**Finding the pressure that gives Si3Ge (P-4m2) a chosen density**

This entry seeks the pressure at which Si3Ge (P-4m2) has a density of 3.183 g/cm³. A deviation of 0.010 g/cm³ is accepted. The runs use PBEsol in GPAW. Each run must use one of the settings 0, 1.5, 3 and 6 GPa.

Starting at 0 GPa gives a value of 3.136 g/cm³. The result up to now is too low. The relevant fact is that pressure raises the density. This points toward 3 GPa. At 3 GPa the value is 3.238 g/cm³. The last two runs define a straight line. It meets the target at about 1.4 GPa. At 1.5 GPa, the nearest setting, the value is 3.188 g/cm³. This lies within the tolerance, and the search ends.